The task is to find, among 9 crystals that contain titanium, a crystal whose density is 6.40 g/cm³ to within 0.20 g/cm³. The density is computed with MACE-MPA-0 in MACE, one crystal after another.

The table lists the mean atomic mass of the candidates, which is known in advance.

| candidate | mean atomic mass (u) |
|---|---|
| Sr3ZrTi2O9 (Cmmm) | 39.6 |
| Ti3Al3CoIr2Ru3 (Imm2) | 80.9 |
| Sr2TiSnO6 (P4/mbm) | 43.8 |
| TiSiSnO6 (P1) | 32.3 |
| Ti2NbO6 (P-3m1) | 31.6 |
| Ti5CN4 (I4/m) | 30.7 |
| TiAl3Pt2 (P-3m1) | 86.5 |
| LuSc2TiO6 (R32) | 40.9 |
| Sr2TiPbO6 (Fm-3m) | 52.6 |

Earlier results for crystals that contain titanium show that those with a higher mean atomic mass mostly have a higher density. We use this to decide which candidate to try next.

The first candidate is Ti3Al3CoIr2Ru3, and its density comes out as 9.62 g/cm³. That is too high, so the next candidate has a lower mean atomic mass: Sr2TiSnO6, with 43.8 u. It gives 5.63 g/cm³. Fitting a straight line to the last two results points to a mean atomic mass of about 51.0 u. The nearest candidate left is Sr2TiPbO6 with 52.6 u, and we find 6.29 g/cm³. That makes it the crystal we set out to find.